For SiC (P6_3mc), the biaxial strain in the (0001) plane that gives a density of 3.028 g/cm³, within 0.006 g/cm³, is sought with non-SCC DFTB calculations in DFTB+ 25.1. Runs can be made at 0, +0.75, +1.5 and +2.25 % and at no other settings.

Starting at +0.75 % gives 3.114 g/cm³. The current value is too high. As stretching a crystal usually lowers its density, the search steps to +1.5 % and obtains 3.070 g/cm³. The last two runs, joined by a straight line, point to about +2.22 %. +2.25 % is the closest available and gives 3.027 g/cm³. The result lies within tolerance, and the search is complete after three runs.

The runs above, in sequence:

```
strain (%)  density (g/cm³)
0.75                  3.114
1.5                   3.070
2.25                  3.027
```